We look for the share of Te replaced by S at which CrSiTe3 (single layer) has a mean nearest-neighbour distance of 2.55 Å, within 0.02 Å, using SevenNet-l3i5 in SevenNet. We can run the calculations at 0, 16.7, 66.7, 83.3 and 100 %, and at no other settings.

Our first run is at 66.7 %. It yields 2.29 Å.

The value is below the target. Since one run gives no direction, we try 0 % next, which gives 2.54 Å. This result is close enough to 2.55 Å, so we stop here.